**Search over strain along [001] under uniaxial stress for a prescribed minimum direct gap of NbAlO4 (Cmmm)**

This section describes a search for the strain along [001] under uniaxial stress that brings the minimum direct gap of NbAlO4 (Cmmm) to 1.598 eV, within 0.005 eV. All runs use PBE in GPAW 26.7.0. Runs can be carried out at 0, +1, +2 and +3 % only.

The first run, at 0 %, gives 1.498 eV. At the extreme setting used first, the computed value is too low. The remaining settings lie on a single side, and +1 % is taken next. It gives 1.534 eV.

From the last two points, a linear estimate puts the target at roughly +2.8 %. Using +3 %, the nearest available setting, the calculation gives 1.598 eV. With 1.598 eV at +3 %, the target is reached, and no further runs are required.